### Target density of OsB2 (Pmmn): determination of the biaxial strain in the (010) plane

Calculations with PBEsol in GPAW determine the biaxial strain in the (010) plane at which the density of OsB2 (Pmmn) comes to 13.21 g/cm³, within 0.03 g/cm³. Calculations are available only at -1.2, 0, +1.2 and +2.4 %.

First run: 0 %, with 12.99 g/cm³. The current value is too low. It is known that stretching a crystal usually lowers its density, so the search moves to -1.2 % and obtains 13.20 g/cm³. The target 13.21 g/cm³ is met within the tolerance, which ends the search after two runs.